At which biaxial strain in the (0001) plane does the minimum direct gap of MgPb2SeS2 (P-3m1) reach 1.820 eV, within 0.006 eV? This section answers the question with PBE0 calculations in VASP. The crystal structures were relaxed beforehand with PBEsol, a different method from the one used for these calculations. You may choose only among 0, +1, +2 and +3 %, since no other settings can be run.

A first calculation at 0 % yields 1.910 eV.

The first run used a setting at one end of the range, and its value came out too high. Only settings on one side remain, so the next run uses +2 %. It gives 1.819 eV.

Since this is close enough to 1.820 eV, the search is complete.